The aim is to find, among 12 films with (110) faces, a crystal whose density of states near the Fermi level is 0.573 states/eV per atom to within 0.040 states/eV per atom. Candidates are calculated one after another using PBE in CP2K 2026.2. Previous calculations give the following mean nearest-neighbour distances for the candidates.

| candidate | crystal structure | film | mean nearest-neighbour distance (Å) |
|---|---|---|---|
| CoSi2(110) | fluorite | 9.5 Å | 2.31 |
| ZnNi(110) | P4/mmm | 7.7 Å | 2.49 |
| YAuPb(110) | half-Heusler | 11.9 Å | 2.94 |
| HfCo(110) | – | 9 Å, Hf at the surface | 2.60 |
| HfAlAu4(110) | – | 9 Å, Hf at the surface | 2.74 |
| LuTiN2(110) | P4/mmm | 8.9 Å | 2.16 |
| Ti2CN(110) | P4/mmm | 6.4 Å | 2.09 |
| NiPdSi2(110) | P2_1/m | 8.6 Å | 2.29 |
| PdIr(110) | P4/mmm | 9.7 Å | 2.68 |
| W2Si2GeSn(110) | – | 9 Å, Sn at the surface | 2.62 |
| TaNbMo2(110) | Heusler | 6.8 Å | 2.76 |
| Ta(110) | bcc | 9.4 Å | 2.78 |

In earlier results for films with (110) faces, the mean nearest-neighbour distance and the density of states near the Fermi level mostly rise together, so that a larger mean nearest-neighbour distance tends to accompany a higher density of states near the Fermi level. This informs the choice of candidate.

1. The first result, for LuTiN2(110), is 0.244 states/eV per atom.
2. The result is too low, so a crystal with a larger mean nearest-neighbour distance is taken next: CoSi2(110), with a mean nearest-neighbour distance of 2.31 Å. It gives 0.574 states/eV per atom.

With this result inside the tolerance, the crystal is identified and the search stops.